### Target in-plane stress for BaO2 (I4/mmm): search over biaxial strain in the (100) plane

The search looks for the biaxial strain in the (100) plane that brings the in-plane stress of BaO2 (I4/mmm) to -1.14 GPa within 0.20 GPa, using PBEsol calculations in VASP 6.6.1. Runs are possible only at -1.6, -0.8, +0.8 and +1.6 %.

Run 1 at +0.8 %: 1.07 GPa. It is known that more stretching needs more tensile stress. As the value so far is too high, -0.8 % is chosen next and yields -1.13 GPa. That is close enough to -1.14 GPa, and no further runs are made.